The task is to pick, from 10 films that contain potassium, the one whose ionisation energy is 10.6 eV within 0.2 eV. We work through the candidates one by one, using PBE0@PBE in GPAW 26.7.0. The geometry of each crystal comes from an earlier relaxation with PBEsol, a separate method. The following table collects the band gap of each candidate from earlier calculations.

| candidate | crystal structure | film | band gap (eV) |
|---|---|---|---|
| K2SeBr2O5(11-20) | – | 12 Å, Se at the surface | 4.180 |
| K2SiF6(110) | Fm-3m | 5.7 Å | 9.659 |
| KAgSiO3(001) | C2/c | 7.5 Å | 4.602 |
| K4ZnAs2(11-20) | R-3m | 5.7 Å | 1.734 |
| K2Sn2SbAs(10-10) | – | 7 Å, Sb at the surface | 1.397 |
| CsRb2K3Br6(11-20) | – | 7 Å, Rb at the surface | 5.736 |
| K2PtH4(100) | I4/mmm | 5.7 Å | 5.058 |
| CsK3Na2Br6(11-20) | – | 7 Å, Na at the surface | 5.718 |
| K2S3(100) | Cmc2_1 | 3.6 Å | 3.598 |
| K2PtCl6(110) | Fm-3m | 13.7 Å | 3.935 |

Among films that contain potassium, earlier results show that the ionisation energy is mostly higher when the band gap is larger. This guides our choice of candidate.

To begin, we take K4ZnAs2(11-20), which gives 2.9 eV. The result is below the target. Following the rule of thumb, we move to a larger band gap and choose K2SiF6(110) (9.659 eV), which gives 10.5 eV. This crystal matches the target closely enough, and the search is complete.